Goal: find the biaxial strain in the (010) plane that brings the strain normal to the plane of Ti4CN3 (C2/m) to 1.845 % within 0.200 %, using GFN1-xTB calculations in tblite 0.8.0. I can run the calculation at -2, -1, +1 and +2 % and at no other setting.

My first setting was -1 %, which gives 0.875 %.

It is known that a crystal that is stretched in a plane usually gets thinner across it. The value I have is too low, so I stepped to -2 % on the appropriate side and obtained 1.825 %.

This value is acceptable, and I stopped the search.